Searching crystals of space group P3m1 that contain hydrogen for a target formation energy

Here, 13 crystals of space group P3m1 that contain hydrogen are candidates. One of them should have a formation energy of -0.38 eV/atom, within 0.03 eV/atom. The candidates are calculated one by one with PET-OMat-S, using UPET.

Earlier work provides mean nearest-neighbour distance for each candidate, as listed in the following table.

```
candidate      mean nearest-neighbour distance (Å)
Sr4Al3GaSi4H4                               2.1223
BaSiBH                                      1.8003
Ca2PH                                       2.5335
CaGaGeH                                     2.1054
Sr4AlGa3Si4H4                               2.1222
CaGaSiH                                     2.0879
GaCdGeH                                     2.0972
BaAlSiH                                     2.1578
Sr2PH                                       2.7213
MnMoH                                       1.9259
SrAlSnH                                     2.2051
BaGaGeH                                     2.1752
SrGaGeH                                     2.1393
```

The choice is guided by earlier results for crystals of space group P3m1 that contain hydrogen. In these, a larger mean nearest-neighbour distance mostly went with a lower formation energy.

For Sr4Al3GaSi4H4, taken first, a formation energy of -0.43 eV/atom is found.

The result is too low. A smaller mean nearest-neighbour distance is therefore sought. CaGaSiH is chosen (2.0879 Å), and it gives -0.38 eV/atom.

The crystal sought has therefore been found.